Using PET-OMat-S in UPET, I search for the pressure that gives ZnAl2O4 (spinel) a volume per atom of 9.64 Å³, with a tolerance of 0.03 Å³. Only the following settings can be used for a run: 0, 3, 6 and 12 GPa.

The run at 0 GPa comes first and gives 9.77 Å³. So far the result has been too high. Pressure lowers the volume per atom, which is why I chose 6 GPa for the next run. The result was 9.48 Å³. The straight line through the last two results crosses the target at about 2.7 GPa. At the nearest setting, 3 GPa, I get 9.62 Å³. With that, the target is met and no further runs are needed.